The bulk modulus of Ca (fcc) should reach 29.87 GPa within 2.00 GPa. The pressure is varied to find the point. Method: PBEsol, program: VASP 6.6.1. The choice is limited to 0, 1.5, 3 and 6 GPa. Runs at other settings are not possible.

At 0 GPa, the first calculation gives 18.05 GPa. An extreme setting was used for the first run. The value it gave was too low. The search can only move one way from there. 3 GPa came next. It gave 26.17 GPa.

Not far enough yet. Going on to 6 GPa gives 35.28 GPa. 3 GPa and 6 GPa are adjacent settings. Their results bracket the target of 29.87 GPa. Neither lies within the tolerance. The nearer one is 3 GPa, giving 26.17 GPa. The target would be reached at about 4.2 GPa on a straight line between them.